**Control of density in WMoSb2P2 (Cm) by biaxial strain in the (001) plane**

This study identifies, by calculation, the biaxial strain in the (001) plane required for the density of WMoSb2P2 (Cm) to equal 9.496 g/cm³ within 0.030 g/cm³. All runs use PBEsol as implemented in VASP. No settings other than -2.4, -1.2, 0, +1.2 and +2.4 % were included in the calculations.

The search begins at 0 %, where the value is 9.234 g/cm³. The present value is too low. Because stretching a crystal usually lowers its density, the appropriate next setting is -1.2 %, and this yields 9.365 g/cm³. A linear estimate based on the last two runs places the target near -2.4 %. The closest setting available is -2.4 %, which yields 9.498 g/cm³. The target is reproduced within the tolerance, and the search terminates at this point.

All calculations are summarised in the following table, in chronological order.

```
strain (%)  density (g/cm³)
0                     9.234
-1.2                  9.365
-2.4                  9.498
```